Calculations with r2SCAN in VASP 6.6.1 are used to locate the share of Pd replaced by Ir at which the lattice parameter c of NiPdSi (P-62m) reaches 3.5051 Å to within 0.0080 Å. Runs are limited to 0, 33.3, 66.7 and 100 %, and no intermediate settings are available.

At 33.3 %, the starting point, the result is 3.5777 Å. This is too high, and a single run does not show which way to go, so a second run is made at 66.7 %. It gives 3.6281 Å. The last step went the wrong way, so the next run is at 0 %, on the other side. It gives 3.5026 Å. With this, the target of 3.5051 Å is met within the tolerance, and the search stops here. The interpolated setting for exactly 3.5051 Å is about 1.1 %.

The runs described above are listed in the table below in the order in which they were carried out.

| share replaced (%) | c (Å) |
|---|---|
| 33.3 | 3.5777 |
| 66.7 | 3.6281 |
| 0 | 3.5026 |